To identify, among 16 crystals that contain cadmium, a crystal with a band gap of 1.04 eV to within 0.07 eV, PBE calculations in Quantum ESPRESSO are carried out for one candidate after another. Structural relaxation had been carried out in advance with PBEsol.

The candidates, together with their mean atomic mass, already known, are set out below.

<table>
<tr><th>candidate</th><th>structure</th><th>mean atomic mass (u)</th></tr>
<tr><td>Ba2CdHgTe4</td><td>Pmn2_1</td><td>137.26</td></tr>
<tr><td>Cd3TeSe2</td><td>P3m1</td><td>103.80</td></tr>
<tr><td>ZnCd5Se6</td><td>R3</td><td>91.77</td></tr>
<tr><td>BaCd2SbP</td><td>P3m1</td><td>102.98</td></tr>
<tr><td>Cd2Hg6Te6SeS</td><td>R3m</td><td>144.06</td></tr>
<tr><td>Cd3Hg3Te5Se</td><td>Cm</td><td>138.00</td></tr>
<tr><td>CdHgS2</td><td>P3m1</td><td>94.28</td></tr>
<tr><td>Cd2SeS</td><td>P4/mmm</td><td>83.96</td></tr>
<tr><td>Cd2Fe3Co3C2</td><td>P4mm</td><td>59.32</td></tr>
<tr><td>CaCdC2O6</td><td>R-3</td><td>27.25</td></tr>
<tr><td>Cd4HgS5</td><td>I-4</td><td>81.05</td></tr>
<tr><td>Cd5Se4S</td><td>R3m</td><td>91.00</td></tr>
<tr><td>Zn3Cd3Te5Se</td><td>Cm</td><td>104.20</td></tr>
<tr><td>Mg2CdO3</td><td>Immm</td><td>34.84</td></tr>
<tr><td>MgCd2Se3</td><td>P3m1</td><td>81.01</td></tr>
<tr><td>MgCdO2</td><td>P4/mmm</td><td>42.18</td></tr>
</table>

The choice is guided by earlier results for crystals that contain cadmium, in which the band gap is mostly smaller where the mean atomic mass is higher.

The calculation for ZnCd5Se6, the first candidate, yields 0.69 eV.

Being too low, the result points towards a lower mean atomic mass. The choice falls on MgCd2Se3 (81.01 u), which gives 1.04 eV.

The result agrees with the target of 1.04 eV to within the tolerance, so this crystal is the one required.